## Searching single layers for a given electron affinity

This search runs through 10 single layers one by one. It stops at an electron affinity of 5.657 eV, within 0.080 eV. All calculations use optB88-vdW in CP2K.

The table lists the band gap for each candidate. The values come from earlier calculations.

```
candidate,band gap (eV)
ZrS2,1.19
Ge2SeS,1.61
ZrSe2,0.52
Bi2Sb4Se9,0.69
GaSe,1.73
PtO2,1.66
ZrHfSnSe6,0.41
CdH2O2,2.54
HfS2,1.39
ZrO2,4.42
```

Earlier results cover single layers. In these, the electron affinity is mostly smaller where the band gap is larger. The search uses this as a guide.

1. Candidate one is ZrSe2. Result: 5.308 eV.
2. The result falls short of the target. So the search moves to a smaller band gap, picking ZrHfSnSe6 (0.41 eV). The result is 5.622 eV.

This is the crystal sought. The search ends.